Biaxial strain in the (0001) plane needed to reach a target strain normal to the plane for VPt4Ge (P-6m2)

At which biaxial strain in the (0001) plane does the strain normal to the plane of VPt4Ge (P-6m2) reach 1.3 %, within 0.2 %? Calculations with AM05 in VASP answer this. At settings other than -2.4, -1.2, +1.2 and +2.4 %, no runs can be done.

The search begins at +1.2 %, with a result of -1.0 %.

So far the result is too low. Because a crystal that is stretched in a plane usually gets thinner across it, the search turns to -2.4 %. The run there gives 2.6 %.

Drawing a straight line through the last two points puts the target near -1.1 %, so -1.2 % comes next and gives 1.2 %.

This falls within the tolerance, so the search for 1.3 % ends with three runs.